### Finding the biaxial strain in the (001) plane that gives AlIn7As8 (Pmm2) a chosen mean nearest-neighbour distance

At which biaxial strain in the (001) plane does the mean nearest-neighbour distance of AlIn7As8 (Pmm2) reach 2.616 Å, within 0.002 Å? Calculations with PET-OMAD-S in UPET answer this. The choice is limited to 0, +1.5, +3 and +4.5 %, since these are the only settings at which runs can be made.

At 0 %, the first run yields 2.591 Å. It is known that stretching a crystal usually moves its atoms apart. As the value obtained so far is too low, the search moves to +1.5 %, and the result there is 2.602 Å. A straight line through the last two runs reaches the target at about +3.4 %. The nearest available setting is +3 %, which gives 2.613 Å. The value moved toward the target without reaching it. Going further, to +4.5 %, gives 2.622 Å. The target of 2.616 Å falls between the results for +3 % and +4.5 %, which are adjacent settings, and neither result is close enough. Of the two, +3 % comes nearest with 2.613 Å. Interpolating linearly, the target would be met at roughly +3.5 %.